### A wanted minimum direct gap sought among crystals of space group R3

Among 17 crystals of space group R3, one with a minimum direct gap of 4.982 eV, within 0.200 eV, is sought. The minimum direct gap is calculated for one candidate after another with WC in SIESTA 5.4.2. Structures relaxed previously with PBE were used for these calculations.

The table below gives the mean atomic mass, which is known beforehand for each candidate.

```json
[
  {"candidate": "Al3BiO6", "mean atomic mass (u)": 38.59},
  {"candidate": "AlBi3O6", "mean atomic mass (u)": 74.99},
  {"candidate": "Na2Nb2Se3O3", "mean atomic mass (u)": 51.67},
  {"candidate": "GaIn3O6", "mean atomic mass (u)": 51.02},
  {"candidate": "Al3InO6", "mean atomic mass (u)": 29.18},
  {"candidate": "ScAl2InO6", "mean atomic mass (u)": 30.97},
  {"candidate": "Zr3Ge3N8", "mean atomic mass (u)": 43.12},
  {"candidate": "LuIn3O6", "mean atomic mass (u)": 61.54},
  {"candidate": "LuAl3O6", "mean atomic mass (u)": 35.19},
  {"candidate": "AlIn5N6", "mean atomic mass (u)": 57.09},
  {"candidate": "AlIn3O6", "mean atomic mass (u)": 46.74},
  {"candidate": "MgTi2ZnO6", "mean atomic mass (u)": 28.14},
  {"candidate": "ScIn3O6", "mean atomic mass (u)": 48.54},
  {"candidate": "Li2TaNbO6", "mean atomic mass (u)": 38.37},
  {"candidate": "Al2GaInO6", "mean atomic mass (u)": 33.45},
  {"candidate": "Al3GaO6", "mean atomic mass (u)": 24.67},
  {"candidate": "ScAl3O6", "mean atomic mass (u)": 22.19}
]
```

It is known from earlier results for crystals of space group R3 that the minimum direct gap is mostly smaller when the mean atomic mass is higher. The search is directed accordingly. The first candidate is GaIn3O6, for which a minimum direct gap of 1.113 eV is obtained. This is too low, so a crystal with a lower mean atomic mass is taken next: ScAl3O6, with 22.19 u. It gives 5.127 eV. The target value of 4.982 eV is reached with this crystal, after two runs in total.